**Tuning the density of Ti2CrN3 (Immm) by biaxial strain in the (001) plane**

This search varies the biaxial strain in the (001) plane for Ti2CrN3 (Immm). The target is a density of 5.715 g/cm³, give or take 0.008 g/cm³. The calculations use SevenNet-0 in SevenNet. The runs are limited to -1.6, -0.8, 0, +0.8 and +1.6 %.

The first run, at -0.8 %, gives 5.677 g/cm³. The current value is too low. The next setting follows from physics, because stretching a crystal usually lowers its density. We choose -1.6 %. It yields 5.715 g/cm³. The tolerance is met, so the search ends. It took two runs in total.